### Finding the biaxial strain in the (100) plane that gives Y3Ga9Pt2 (Immm) a desired density

At which biaxial strain in the (100) plane does the density of Y3Ga9Pt2 (Immm) come to 8.02 g/cm³, within a tolerance of 0.01 g/cm³? To answer this, a series of PBE calculations was run in VASP 6.6.1. Calculations are available only at -0.5, 0, +0.5 and +1 %, so the answer can be given only in terms of these settings.

At −0.5 %, the initial run produces 8.17 g/cm³. The value obtained so far is too high, and since stretching a crystal usually lowers its density, the next run was placed at +0.5 %, which gave 8.07 g/cm³. From a straight line through the last two results, the target should be reached at about +1.00 %, and the run at the nearest available setting, +1 %, yields 8.02 g/cm³. Since this agrees with the target of 8.02 g/cm³ within the tolerance, no further runs are needed.

The complete sequence of runs set out above is given in the table below, from the first calculation to the last.

```
strain (%)  density (g/cm³)
−0.5                   8.17
0.5                    8.07
1                      8.02
```